Finding the thickness of a film with (110) faces that gives BN (zinc blende) the wanted ionisation energy

The question here is at which thickness of a film with (110) faces the ionisation energy of BN (zinc blende) reaches 6.996 eV, within 0.008 eV. I answer it with calculations using LDA in SIESTA. The structures used here come from earlier relaxations with r2SCAN. The setup allows runs at 3.8, 7.6, 11.5 and 15.3 Å, with no settings in between or beyond these.

Starting at 7.6 Å, the calculation gives 6.877 eV. This is below the target. To see how the value responds, I run at 11.5 Å as well and get 6.976 eV. That moved toward the target without reaching it. Going further, to 15.3 Å, gives 6.995 eV. The target of 6.996 eV is now met within the tolerance, so the search ends after three runs.